The aim was to find the biaxial strain in its plane at which the electron affinity of MoSeS (single layer) reached 4.09 eV, within 0.03 eV. Each run was an r2SCAN calculation in GPAW 26.7.0. The calculations could be set up only at the following settings: -2, -1, 0, +1 and +2 %.

The first calculation was done at +2 % and gave 4.54 eV. Starting from an extreme setting gave a value that was too high. With every remaining setting on one side, +1 % was tried next, and the result was 4.39 eV. A straight line through the last two runs reached the target at about -1.0 %. The nearest available setting was -1 %, which gave 4.10 eV. Since this lay within the tolerance, the search was complete.